The aim is to find, among 8 crystals that contain chromium, one with a volume per atom of 15.0 Å³, within 0.3 Å³. We calculate the volume per atom for one candidate at a time with PBE+U in VASP 6.6.1.

The mean atomic mass is already known for every candidate and is listed below.

```
candidate    structure  mean atomic mass (u)
ZnCrCoO4          Imma                 34.33
Cs2Cr3CuF12       R-3m                 39.63
CaCrCuF6         P-31c                 29.96
NaMn3Cr4O12       Im-3                 29.39
Cs3Cr2O2F7        C2/c                 47.69
Sr5CrCo2O10         Cm                 42.66
KCr4F13            I-4                 27.45
CaCrGeO4          Pnma                 32.67
```

Earlier results for crystals that contain chromium show that those with a higher mean atomic mass mostly have a larger volume per atom. This helps decide which candidate to try next.

First up is ZnCrCoO4. Its volume per atom comes out at 10.3 Å³.

That is too low, so next comes a crystal with a higher mean atomic mass: Sr5CrCo2O10, at 42.66 u. It gives 14.4 Å³.

Too low. We move to a higher mean atomic mass and try Cs3Cr2O2F7 (47.69 u), which gives 19.5 Å³.

After three runs, the search ends without a match. Going by the results so far and the rule behind the search, the crystal we want should have a mean atomic mass between 42.66 u and 47.69 u, but none of the untried candidates falls in that range. The nearest result was Sr5CrCo2O10's, at 14.4 Å³.